The aim is to find the biaxial strain in the (001) plane at which the strain normal to the plane of Sc3Ga2N5 (I4/mmm) comes to 0.78 %, within 0.20 %. Calculations with PET-OMat-S+D3(BJ) in UPET are used for this. The available settings are limited to -2.4, -1.2, +1.2 and +2.4 %, and no runs can be made at other values.

Starting at +2.4 %, the result is -1.65 %. It is known that a crystal that is stretched in a plane usually gets thinner across it. With the current value too low, this points to +1.2 % as the next setting, which gives -0.86 %.

From a straight line through the last two points, about -1.3 % is expected to meet the target. The nearest setting is -1.2 %, and it gives 0.90 %. This agrees with the target of 0.78 % within the tolerance. The search stops.